At which share of As replaced by P does the lattice parameter c of GaAlAs2 (P-4m2) come to 5.667 Å, within 0.010 Å? This is answered with calculations in SevenNet, using SevenNet-l3i5. The only settings that can be computed are 0, 25, 50, 75 and 100 %.

At 50 %, the first run gives 5.599 Å. This value is too low. One run does not show which way to go. A second run is therefore made at 25 %. It gives 5.662 Å. The result falls inside the tolerance. The search is complete.